For AlGaCu2O4 (P-3m1), a minimum direct gap of 2.19 eV is targeted, with a tolerance of 0.01 eV. The biaxial strain in the (0001) plane is varied, and each setting is calculated with PBEsol in Quantum ESPRESSO. The search is restricted to -1, 0, +1 and +2 %, since runs are possible at these settings alone.

The first run, at 0 %, gives 2.15 eV. Since the value is too low and one run gives no direction, the next run is at -1 %. It yields 2.19 eV. With this result, the target of 2.19 eV is met within the tolerance. The search is complete.